The aim is to find, among 12 crystals of four elements, a crystal whose volume per atom is 23.5 Å³, to within 0.4 Å³. Candidates are calculated one after the other using PBE in CP2K.

To guide the choice, the mean atomic mass is known for all candidates:

| candidate | structure | mean atomic mass (u) |
|---|---|---|
| TaNbAs2O8 | Pm | 46.0 |
| CuRh2P2I2 | F-43m | 83.6 |
| Si5Ge2SnC4 | P3m1 | 37.7 |
| Al4SbPS3 | P-6m2 | 39.6 |
| AlInSbN | P3m1 | 69.4 |
| Zn8TeSeS6 | Cm | 57.6 |
| GaInSbN | P222_1 | 80.1 |
| BaCaHf2O6 | I-42m | 63.0 |
| AlBPN | P3m1 | 20.7 |
| HfTi2VO8 | Cm | 37.8 |
| ZrSi2SnO8 | Pm | 32.8 |
| Rb2TaNbO6 | I4mm | 54.1 |

The choice here is guided by earlier results for crystals of four elements, where a higher mean atomic mass has mostly come with a larger volume per atom. Starting with Zn8TeSeS6, the calculation gives 21.8 Å³. That is below the target. Next comes AlInSbN, with a higher mean atomic mass of 69.4 u, and it gives 22.4 Å³. Since the result is below the target, a crystal with a higher mean atomic mass comes next. GaInSbN, at 80.1 u, gives 22.7 Å³. Too low. Moving to a higher mean atomic mass, the next choice is CuRh2P2I2 (83.6 u), which yields 23.3 Å³. This is the crystal that was being looked for, so the search ends here.